The aim is to find, among 15 crystals that contain tin, one with a band gap of 1.8 eV, within 0.1 eV. Candidates are calculated one by one with MS2 in VASP. The crystal structures were relaxed beforehand with PBEsol. Each candidate's mean atomic mass is known in advance and listed below.

```
candidate,mean atomic mass (u)
In4AgAuSn4 (C2),123.9
SnS (Pnma),75.4
SnO2 (rutile),50.2
Au2SnPbTe4 (I-4),153.8
Si3Ge2Sn (Imm2),58.0
Si3Sn (Imm2),50.7
HfSnPb2O6 (Pmm2),80.8
GeSn5N8 (Pm),55.6
CoAg2Sn (P4/nmm),98.3
SnSiO4 (Cmmm),35.1
Hf2TiSnO8 (P3m1),54.3
Sn2SeS (R-3m),87.1
Ti2GeSnO8 (Pmmm),34.6
Ni2CuSn (Heusler),74.9
Si4SnC5 (I-4),29.1
```

For crystals that contain tin, earlier results show mean atomic mass and band gap mostly moving in opposite directions. A higher mean atomic mass therefore points to a smaller band gap.

The first candidate is CoAg2Sn, with a band gap of 0.0 eV. Below the target. Next is SnO2, whose mean atomic mass is lower at 50.2 u, giving 1.3 eV. By a linear estimate from the last two results, the target lies near a mean atomic mass of 31.7 u. The closest candidate left is Si4SnC5 (29.1 u), which yields 1.9 eV. This crystal fits the target, and no further candidates are needed.